Runs at different values of the share of Ti replaced by V were performed with r2SCAN in VASP 6.6.1 in order to bring the Debye temperature of TiN (rock salt) to 893.15 K, within 4.00 K. Runs can be carried out at 0, 25, 50 and 100 % and at no other settings.

A first run at 0 % gives 943.49 K.

A value that was too high was obtained at the extreme setting used first, so that only one side of the range was left to be searched. The calculation with 25 % gave 902.37 K.

Since the last step was in the right direction but insufficient, the setting is moved on to 50 %, giving 890.67 K.

The target value, 893.15 K, is thus reached within the tolerance, and the search was stopped.

Interpolating between the results, a value of exactly 893.15 K corresponds to a setting of approximately 44.7 %.